# Finding the shear strain between [001] and [110] at which SnS2 (Fd-3m) reaches a target band gap

Here is how I found the shear strain between [001] and [110] at which SnS2 (Fd-3m) has a band gap of 1.68 eV, to within 0.01 eV. All runs were done with HLE17 in VASP 6.6.1. Before these calculations, the structures were relaxed with r2SCAN. Runs are possible only at 0, +1.8, +3.6 and +5.4 %, so that is the set of settings to choose from.

To begin with I tried +3.6 %, which gave 1.54 eV. The value was too low. A single run says nothing about the direction, so the second run went to 0 %, where the result was 1.68 eV. Since this lies within the tolerance, the search was complete after two runs.